On the biaxial strain in the (0001) plane required for a chosen density in CaLiGaAs2 (P3m1)

For CaLiGaAs2 (P3m1), we seek the biaxial strain in the (0001) plane that yields a density of 4.427 g/cm³ to within 0.010 g/cm³, by means of PBE+D3 calculations in VASP. The search is restricted to the discrete settings -3.6, -2.4, -1.2 and 0 %.

Starting at -1.2 %, we obtain 4.273 g/cm³. The present value is too low. Because stretching a crystal usually lowers its density, the appropriate next setting is -2.4 %, and this yields 4.351 g/cm³.

The last two runs, joined by a straight line, indicate a setting of about -3.6 %. The nearest available choice is -3.6 %, returning 4.432 g/cm³. This value meets the target within the tolerance, and no further calculations are required.